Using PBEsol in Quantum ESPRESSO 7.5, we calculate the work function of 11 films with (100) faces in sequence until one reaches 3.243 eV within 0.040 eV. Previous calculations provide the following values of mean nearest-neighbour distance for the candidates:

```
candidate        crystal structure    film  mean nearest-neighbour distance (Å)
FeCo(100)                     Cmmm   9.7 Å                                 2.38
Cs2NbCuSe4(100)               Fddd   7.2 Å                                 2.65
Sc3CoC4(100)                  Immm   5.1 Å                                 1.81
CaPd2Si2(100)               I4/mmm   4.2 Å                                 2.49
ZrCuSiAs(100)               P4/nmm   7.3 Å                                 2.48
NaAlGe(100)                 P4/nmm   6.2 Å                                 2.73
MgMnGe(100)                 P4/nmm   3.8 Å                                 2.50
TiIrO4(100)                   Cmmm   6.4 Å                                 1.89
MgPb(100)                     Pmma  13.3 Å                                 3.17
PdSeS(100)                  Pca2_1  11.5 Å                                 2.27
CaMnSn(100)                 P4/nmm   4.4 Å                                 2.77
```

Earlier results for films with (100) faces show that a larger mean nearest-neighbour distance mostly goes with a smaller work function, which guides the choice of candidates. Starting with Sc3CoC4(100), we obtain a work function of 3.917 eV. The value is too high. Next comes PdSeS(100), with a larger mean nearest-neighbour distance of 2.27 Å, giving 4.639 eV. PdSeS(100) departs from the rule of thumb, as its result lies further from the target. Factors beyond mean nearest-neighbour distance play a role. To lower the result, the search moves to a larger mean nearest-neighbour distance with CaMnSn(100) (2.77 Å), which gives 3.219 eV. The search concludes with this crystal, which matches the target.